Here we look for a crystal with a density of states near the Fermi level of 0.369 states/eV per atom, within 0.010 states/eV per atom, among 15 crystals of space group Pnnm. One candidate at a time is calculated with PBEsol using Quantum ESPRESSO 7.5. Here is the volume per atom of every candidate, taken from earlier calculations:

| candidate | volume per atom (Å³) |
|---|---|
| PtGe2 | 17.380 |
| CrSb2 | 21.402 |
| CdAg3 | 17.307 |
| ScTaO2 | 10.646 |
| CuPtSn2 | 19.099 |
| CuS2 | 15.741 |
| FeB4 | 7.025 |
| VS2 | 15.514 |
| CoSb2 | 19.616 |
| MnO2 | 9.007 |
| RhTe2 | 23.704 |
| NiAs2 | 16.059 |
| FeSb2 | 19.327 |
| CuAuSn2 | 20.458 |
| CrB4 | 7.217 |

Here a trend helps: among crystals of space group Pnnm, a larger volume per atom mostly goes with a higher density of states near the Fermi level, according to earlier results. This guides which candidate to try next.

Starting with CrB4, the calculation yields 0.084 states/eV per atom.

Because the result is too low, we choose CdAg3, whose volume per atom of 17.307 Å³ is larger. Its result is 0.269 states/eV per atom.

A straight line through the last two results puts the target at a volume per atom of about 22.761 Å³. Among the crystals left, RhTe2 comes nearest (23.704 Å³), and it gives 0.744 states/eV per atom.

From the last two results, a linear estimate points to a volume per atom of roughly 18.654 Å³. We try CuPtSn2, whose volume per atom of 19.099 Å³ is nearest, and obtain 0.373 states/eV per atom.

That value is close enough to the target of 0.369 states/eV per atom, and this crystal is the one the search was after. It took four runs.